## Finding the share of Ta replaced by W that gives Ta3NbC3 (R3m) a target lattice parameter a

The study seeks the share of Ta replaced by W at which Ta3NbC3 (R3m) has a lattice parameter a of 5.408 Å, within 0.008 Å. We run PBE in SIESTA 5.4.2 to find it. Runs are available at 0, 16.7, 66.7, 83.3 and 100 % and at no other setting.

The search begins at 66.7 %, which gives 5.351 Å.

The result is too low. One point does not fix the direction, so we test 83.3 %, which yields 5.302 Å.

The value moves away from the target, so the next run lies on the other side, at 0 %, and yields 5.429 Å.

The linear estimate from the last two runs points to about 14 %, so we run at 16.7 %, the closest available setting. It yields 5.410 Å.

That meets the target of 5.408 Å within the tolerance, and the search stops after four runs.